This brief searches 9 point defects in crystals that contain magnesium for one whose maximum gap near the Fermi level is 1.545 eV, to within 0.100 eV. Each candidate is calculated in turn with PBEsol, using SIESTA.

The distance to the site's neighbours of each candidate is known from earlier calculations and is listed below.

```
candidate	crystal structure	defect	mean distance to neighbours (Å)
MgF2	rutile	25% O, −2.4% biaxial strain in the (001) plane	2.02
Mg2Si	antifluorite	Ge-doped, cell of 24 atoms	2.76
MgHgF4	Cmmm	S-doped, −0.8% biaxial strain in the (100) plane, cell of 24 atoms	2.41
Mg3ZnF8	Pmmm	Ag-doped, cell of 36 atoms	2.19
LiMgP	P-62m	5.56% Te	2.86
MgO	rock salt	3.7% Bi	2.33
MgZnO2	P3m1	Al-doped, cell of 36 atoms	1.83
Mg3Zn4Se4S3	Imm2	25% P	2.38
Mg2Ge	antifluorite	P-doped, cell of 24 atoms	2.78
```

For point defects in crystals that contain magnesium, earlier results suggest that the distance to the site's neighbours and the maximum gap near the Fermi level tend to move in opposite directions. Candidates with a larger distance to the site's neighbours are therefore expected to have a smaller maximum gap near the Fermi level.

Calculating P-doped Mg2Ge first gives a maximum gap near the Fermi level of 0.202 eV. Too low. A smaller distance to the site's neighbours should help, so S-doped MgHgF4 (2.41 Å) comes next and yields 1.074 eV. A linear estimate from the last two results places the target near a distance to the site's neighbours of 2.21 Å. The closest remaining candidate is Ag-doped Mg3ZnF8 (2.19 Å), which yields 3.607 eV. Next comes Mg3Zn4Se4S3 with 25% P, whose distance to the site's neighbours of 2.38 Å is closest to the linear estimate of 2.37 Å. Its result is 1.590 eV. That matches the target of 1.545 eV, so this is the crystal that was sought.